## Finding the share of Ge replaced by Si at which GeSnO4 (Cmmm) reaches a chosen density

The task in this exercise is to find the share of Ge replaced by Si that brings the density of GeSnO4 (Cmmm) to 6.057 g/cm³, to within 0.030 g/cm³, using PBEsol as implemented in the unnamed plane-wave code. Calculations are available only at the following settings: 0, 25, 50, 75 and 100 %.

Starting at 25 %, the calculation yields 6.400 g/cm³. This is too high. With one point we cannot tell which way to go, so a second run is made at 50 %. It gives 6.238 g/cm³. The linear estimate from the last two runs is about 78 %. Taking the nearest setting, 75 %, we find 6.061 g/cm³. That value lies close enough to the target of 6.057 g/cm³, and the search stops after three runs.